Using PBE+D3 in CP2K, we go through 13 films that contain indium one at a time, looking for an ionisation energy of 5.729 eV within 0.070 eV. Before these calculations, the crystal structures were relaxed with a different method, PBE.

For reference, these are the band gaps of the candidates from earlier calculations.

```
candidate             crystal structure                     film  band gap (eV)
GaInAsN(11-20)                      R3m                    5.6 Å          0.168
ZnIn2Se4(101)                     I-42m                   15.7 Å          0.850
Al2Ga2InAs5(010)                     Cm                    6.2 Å          0.412
Al2Ga2InSb5(100)                   Imm2                    6.7 Å          0.186
Al5Ga5In5Sb6As9(010)                  –  10 Å, Sb at the surface          0.276
Al4InN5(10-10)                        –  14 Å, In at the surface          0.751
ZnAlInO4(11-20)                     R3m                    4.9 Å          1.229
GaInSb2(11-20)                      R3m                    9.1 Å          0.639
AlInO3(11-20)                       R3c                    7.8 Å          1.692
InHO2(100)                       Pmn2_1                   13.3 Å          1.510
InCuO2(11-20)                      R-3m                    5.0 Å          0.232
AlGaInN3(11-20)                    P3m1                    9.9 Å          0.964
In3Sb2P(11-20)                     P3m1                    6.8 Å          0.492
```

The choice is guided by earlier results for films that contain indium, in which those with a larger band gap mostly have a higher ionisation energy.

1. Starting with Al5Ga5In5Sb6As9(010), we get 4.339 eV.
2. Since the result is below the target, we pick AlGaInN3(11-20), with a larger band gap of 0.964 eV. Result: 5.321 eV.
3. Going by a straight line through the last two points, a band gap of about 1.250 eV should hit the target. The nearest candidate left is ZnAlInO4(11-20) (1.229 eV), giving 5.761 eV.

That matches 5.729 eV within the tolerance, so this crystal is our answer.